### Matching the band gap of BSb (zinc blende) to a target by changing the share of Sb replaced by As

We search for the share of Sb replaced by As that brings the band gap of BSb (zinc blende) to 0.81 eV ± 0.02 eV. All runs use LDA in CP2K. Only the settings 0, 25, 50, 75 and 100 % can be used.

We start at 0 %. The result is 0.76 eV.

The first run was at an end of the available range, and the result came out too low. This leaves settings on one side only. The next choice is 50 %, which gives 0.86 eV.

Drawing a straight line through the last two results gives about 25 %. At 25 %, the nearest setting, the result is 0.82 eV.

The target is met within the tolerance, and the search is complete.

Table of all runs, in the order carried out:

\begin{tabular}{lr}
\hline
share replaced (\%) & band gap (eV) \\
\hline
0 & 0.76 \\
50 & 0.86 \\
25 & 0.82 \\
\hline
\end{tabular}